We seek, among 11 crystals of four elements, a crystal whose band gap is 2.38 eV to within 0.10 eV. Each candidate is calculated in turn using PBE0@PBE in GPAW. The crystal structures were relaxed beforehand with PBE.

Each candidate's mean atomic mass, known in advance, is given below.

| candidate | structure | mean atomic mass (u) |
|---|---|---|
| KLi6BiO6 | R-3m | 27.55 |
| Ba3CaCl4F4 | I4mm | 55.82 |
| GaPb2SbO6 | P4/mmm | 70.19 |
| MgHg3SeS3 | Pm | 100.15 |
| Zr3Si2GeN8 | C2 | 36.75 |
| ZnCd2Se2S | Imm2 | 80.03 |
| Mg2SiGeN4 | Pc | 25.67 |
| Ba2TaAlO6 | P4/mmm | 57.86 |
| Al2Ga2As3N | Cm | 54.02 |
| Zr2As3PS12 | Pm | 45.72 |
| Al2Tl2SO3 | R-3m | 67.85 |

Among crystals of four elements, a higher mean atomic mass mostly goes with a smaller band gap, according to earlier results. The search uses this rule.

Start with MgHg3SeS3. The result is 1.51 eV. The result is below target, so a lower mean atomic mass is called for. ZnCd2Se2S has 80.03 u and comes out at 2.22 eV. Drawing a straight line through the last two points gives a target mean atomic mass of about 75.50 u. The candidate closest to this is GaPb2SbO6, with 70.19 u. It yields 2.42 eV. The search therefore ends with this crystal.